The aim is to find, among 8 crystals of space group I4/m, a crystal whose density of states near the Fermi level is 0.453 states/eV per atom to within 0.010 states/eV per atom. Candidates were calculated one after another using AM05 in SIESTA 5.4.2.

The table below gives, for each candidate, the mean nearest-neighbour distance obtained in earlier calculations.

| candidate | mean nearest-neighbour distance (Å) |
|---|---|
| Ta5As4 | 2.645 |
| Nb5As4 | 2.655 |
| Re5As4 | 2.510 |
| Sr2TiNbO6 | 2.120 |
| Sr2HfRuO6 | 2.116 |
| Sr2HfTaO6 | 2.146 |
| Mo5As4 | 2.522 |
| Sr2ZrNbO6 | 2.147 |

For crystals of space group I4/m, earlier results indicate that the density of states near the Fermi level is mostly higher where the mean nearest-neighbour distance is larger. The choice of candidates follows this tendency. The first candidate is Sr2HfRuO6, whose density of states near the Fermi level comes out as 0.288 states/eV per atom. The next candidate is Mo5As4, selected for its larger mean nearest-neighbour distance of 2.522 Å, since the previous value was too low. Its result is 0.454 states/eV per atom. This crystal meets the target within the tolerance and is the one sought.